**Looking through crystals that contain aluminium for a crystal of the right minimum direct gap**

Out of 12 crystals that contain aluminium, which one has a minimum direct gap of 2.2 eV, to within 0.1 eV? I calculated the candidates one by one with r2SCAN in VASP. Before these calculations, the structures had been relaxed with a different method, LDA.

The mean atomic mass is already known for every candidate, as listed below.

| candidate | structure | mean atomic mass (u) |
|---|---|---|
| YScAlN3 | Imm2 | 34 |
| NbAlO4 | P-4m2 | 31 |
| GaAl3As4 | Cm | 56 |
| Ca2TaAlO6 | I4/m | 38 |
| AlInO3 | C2/m | 38 |
| AlAuC2O6 | R-3 | 34 |
| GaAlAs2 | P3m1 | 62 |
| Ta3Al3N8 | P-6 | 53 |
| AlGaIn2As2P2 | Pmm2 | 67 |
| LaScAlInO6 | R3 | 42 |
| YScAlN3 | P3m1 | 34 |
| Al5InSb6 | P31m | 82 |

For crystals that contain aluminium, earlier results show that those with a higher mean atomic mass mostly have a smaller minimum direct gap. That helps decide which candidate to try next.

First up is Al5InSb6, and its minimum direct gap is 1.3 eV.

That is too low, so the next candidate should have a lower mean atomic mass: AlGaIn2As2P2, with 67 u. It gives 1.4 eV.

The value is below the target. A crystal with a lower mean atomic mass is needed, so I took GaAl3As4 (mean atomic mass of 56 u), and it gives 1.6 eV.

That falls short, so the next candidate is LaScAlInO6, with a lower mean atomic mass of 42 u. Its result is 3.7 eV.

The linear estimate from the last two results is a mean atomic mass of roughly 52 u. Ta3Al3N8, with 53 u, is the closest of those left, and its result is 2.2 eV.

So this is the one, and the search ends after five runs.